Calculations with MACE-MPA-0 in MACE were performed for one candidate at a time, to identify which of 12 crystals that contain antimony has a volume per atom of 15.313 Å³ within 0.500 Å³. For all candidates, the mean atomic mass is already known and is given in the following table.

```
candidate     structure  mean atomic mass (u)
Hf6FeSb2          P-62m                 152.3
VSb2             I4/mcm                  98.2
Li2NbSbO6        P4/mmm                  32.5
Al2GaInSbAs3         Cm                  73.1
Ga2Sb3AsN4         Imm2                  63.6
Al4In4SbAs7          Pm                  75.8
LaSc2SbO6           R32                  44.7
Na3SbO4           P-43n                  31.8
AlGaSbP             R3m                  62.4
Al3Ga2Sb2As3        R3m                  68.9
GaIn4Sb2As3          Cm                  99.7
Na6SbAsO8           P23                  28.9
```

Among crystals that contain antimony, a higher mean atomic mass has mostly gone with a larger volume per atom in earlier results, and the selection was made accordingly.

First, GaIn4Sb2As3 was calculated. The result is 30.988 Å³.

Since the value exceeds the target, Na6SbAsO8 was taken next because of its lower mean atomic mass of 28.9 u. The result is 15.140 Å³.

This crystal meets the criterion, and the search stops here.